The task is to find, among 9 crystals of space group P4/mmm, one whose effective electron mass equals 0.08 mₑ within 0.02 mₑ. Each candidate is calculated in turn with VASP at the PW91 level.

In the following table, the band gap known from earlier calculations is shown for each candidate.

```
candidate	band gap (eV)
MgZnO2	1.5
LaYSc2O6	2.6
Sr2ScNbO6	0.7
ScInN2	0.4
LaLu2YO6	2.1
BaCaHf2O6	3.6
LaYAl2O6	3.1
Mg2ScNbO6	1.0
ScAlN2	0.7
```

For crystals of space group P4/mmm, a larger effective electron mass has mostly been found together with a larger band gap in earlier results, and candidates are chosen on this basis.

For Mg2ScNbO6, the first candidate, an effective electron mass of 0.29 mₑ is calculated. The value exceeds the target. Next, ScInN2 is chosen for its smaller band gap (0.4 eV), and 0.09 mₑ is obtained. This crystal is accordingly taken as the one that was looked for, and no further crystals are examined.